# Finding the share of N replaced by C that gives TaWN2 (Pmm2) a target lattice parameter c

At which share of N replaced by C does the lattice parameter c of TaWN2 (Pmm2) come to 5.103 Å, within 0.006 Å? To answer this, PBE calculations are run in VASP at several settings. The set of settings for which runs can be carried out is fixed to 0, 25, 50, 75 and 100 %.

The starting point is 100 %, and the result there is 5.173 Å. Because the first run was made at an extreme setting and came out too high, every remaining choice lies on one side of it. The workflow therefore moves to 75 %, and this run returns 5.134 Å.

A linear estimate from the last two results places the target near 55 %. The next run is therefore at 50 %, the closest setting available, and it gives 5.103 Å. With this result inside the tolerance, the workflow stops, having used three runs in total.